### Finding a crystal with a specified Young's modulus among crystals of space group P2_1/m that contain phosphorus

We ask which of 8 crystals of space group P2_1/m that contain phosphorus has a Young's modulus of 64.2 GPa, within 7.0 GPa. We compute the Young's modulus for one candidate at a time with PET-OMat-S in UPET 0.3.1.

For each candidate, the volume per atom is known from previous calculations. These values are shown below.

```
candidate  volume per atom (Å³)
Ag3SiP7                   19.11
Mn2CoNiP2                 11.34
LuScBiP                   23.88
MnRuP2                    12.48
Si3P2N2                   14.89
Ag3PbP7                   22.00
Ge3P2N2                   17.28
ZrHfNiP                   16.46
```

The choice of candidates follows a trend in earlier results for crystals of space group P2_1/m that contain phosphorus. There, a larger volume per atom mostly comes with a lower Young's modulus. We start with ZrHfNiP, which gives 221.7 GPa. This exceeds the target. The next candidate has a larger volume per atom. We choose LuScBiP, with 23.88 Å³, which yields 61.3 GPa. The target, 64.2 GPa, is thus met by this crystal. In total the search took two runs.